A screen of crystals of space group Cmmm for a chosen Fermi velocity

This search asks which of 10 crystals of space group Cmmm reaches a Fermi velocity of 5.30 ×10⁵ m/s, within 0.08 ×10⁵ m/s. The Fermi velocity is computed for a single candidate at each step, with RPBE in VASP 6.6.1. The table below lists the volume per atom for every candidate, taken from earlier calculations.

| candidate | volume per atom (Å³) |
|---|---|
| TaAg | 18.3 |
| HfSi | 18.1 |
| AlMo | 15.6 |
| AgMo | 16.9 |
| ZrHf | 23.2 |
| TaNb | 18.5 |
| NbW | 17.2 |
| NbMo | 17.1 |
| AgRe | 16.5 |
| AgW | 17.2 |

For crystals of space group Cmmm, earlier results suggest a simple guide: a larger volume per atom usually comes with a lower Fermi velocity.

The first candidate is AgRe, with a Fermi velocity of 5.66 ×10⁵ m/s. With the result above the target, the next choice is NbW, which has a larger volume per atom of 17.2 Å³. Its result is 7.19 ×10⁵ m/s. The rule of thumb does not hold for NbW, whose result moved away from the target. Other factors besides the volume per atom matter, so we carry on. We need to come down, so we try a larger volume per atom: TaNb at 18.5 Å³, which gives 5.29 ×10⁵ m/s. This crystal is the one we were looking for, and the search stops here.